### A survey of crystals of four elements for a chosen mean nearest-neighbour distance

Which of 10 crystals of four elements has a mean nearest-neighbour distance of 1.94 Å, within 0.03 Å? The mean nearest-neighbour distance is determined for one candidate at a time with the unnamed code using PBE. Each candidate's mean atomic mass, known from the outset, is collected in the table that follows.

```
candidate    structure  mean atomic mass (u)
Ga4SbAs2P        P-42m                 72.68
CsLiAuCl3         Ama2                 73.86
TaNbP2O10         P4mm                 35.41
TiTaNb5Ru7        Amm2                100.06
Gd4LuSc3O12        P-1                 56.54
Al2Ga3SbN6        P3m1                 39.08
NaSn2HO5            Cm                 37.93
ZrTa2CrW2         C2/m                145.47
PtRu3Si3Ge          Pm                 81.90
MgZn2Si3N6        P31m                 26.95
```

For crystals of four elements, earlier results show that the mean atomic mass and the mean nearest-neighbour distance mostly rise together, with a higher mean atomic mass usually coinciding with a larger mean nearest-neighbour distance, and the search made use of this.

The first calculation, for TiTaNb5Ru7, returns 2.66 Å. Because the last value is too high, TaNbP2O10 is chosen next for its lower mean atomic mass of 35.41 u, yielding 1.61 Å. A straight line through the last two points indicates a mean atomic mass of about 55.73 u, and Gd4LuSc3O12, whose mean atomic mass of 56.54 u is the nearest among the rest, returns 2.15 Å. The linear estimate points to a mean atomic mass of about 48.32 u, and among the crystals still available Al2Ga3SbN6, at 39.08 u, lies closest. It gives 1.96 Å. This value matches the target of 1.94 Å within the tolerance, so this crystal is the one sought.